Runs with PET-MAD-S 1.6 in UPET 0.3.1 are made on 10 crystals of space group Cmmm, one candidate at a time, to find one with a shear modulus of 90 GPa to within 4 GPa.

Values of mean nearest-neighbour distance already calculated for the candidates:

```
candidate  mean nearest-neighbour distance (Å)
Nb3Cu                                   2.7013
InWO4                                   1.9760
LuSc2F9                                 2.0248
GeSnO4                                  1.9220
NbPF                                    2.2785
AgAsF4                                  2.0989
W2MoSe9                                 2.4456
W2MoO9                                  1.8960
W2MoS9                                  2.3269
K2YTe2F                                 2.8297
```

Among crystals of space group Cmmm, a larger mean nearest-neighbour distance has mostly gone with a lower shear modulus in earlier results. The search uses this as a guide.

A first run on W2MoS9 returns a shear modulus of 38 GPa. Below target, hence a candidate with a smaller mean nearest-neighbour distance: W2MoO9, with 1.8960 Å, giving 111 GPa. On a straight line through the last two results, the target would lie at a mean nearest-neighbour distance of roughly 2.0200 Å. Among the remaining candidates LuSc2F9 comes closest, with 2.0248 Å. It gives 38 GPa. A straight line through the last two results puts the target at a mean nearest-neighbour distance of about 1.9331 Å. Of those left, GeSnO4 (1.9220 Å) is nearest, and it gives 119 GPa. The last two results, joined by a straight line, point to a mean nearest-neighbour distance of about 1.9588 Å. Running InWO4 (1.9760 Å), the nearest remaining, gives 87 GPa. This is the crystal we were looking for, so the search stops here.